At which share of Mg replaced by Ti does the elastic constant C11 of MgB2 (P6/mmm) reach 448.2 GPa, to within 10.0 GPa? Calculations with PET-OMAD-S in UPET 0.3.1 are used to find out. The choice of settings is limited to 0, 25, 75 and 100 %, and no further values can be calculated.

At 75 %, the starting point, the result is 559.5 GPa.
This is above the target. With only one result, the direction is not yet known, so a second run at 0 % is needed. It yields 442.8 GPa.
This meets the target. The setting sought is 0 %, where the value is 442.8 GPa, and two runs were needed to find it.
To reach 448.2 GPa exactly, interpolation between the runs suggests a setting of about 3.5 %.